For Pt2SiGe (Pmn2_1), the pressure was sought at which the density equalled 13.27 g/cm³ to within 0.07 g/cm³. The density was calculated with PBEsol using VASP. No settings other than 0, 5, 10 and 20 GPa could be used for the runs.

The search began at 0 GPa, where the result was 13.13 g/cm³. The current value was too low, and because pressure raises the density, the search turned to the side this implied. At 10 GPa the result was 13.78 g/cm³. The target lay between the results at 0 GPa and 10 GPa, so the next run was made at 5 GPa, between the two. It gave 13.47 g/cm³. No available setting met the tolerance. The target, 13.27 g/cm³, fell between the results at 0 GPa and 5 GPa, and of these 0 GPa came nearest, giving 13.13 g/cm³. Linear interpolation between them suggested a setting of about 2.1 GPa.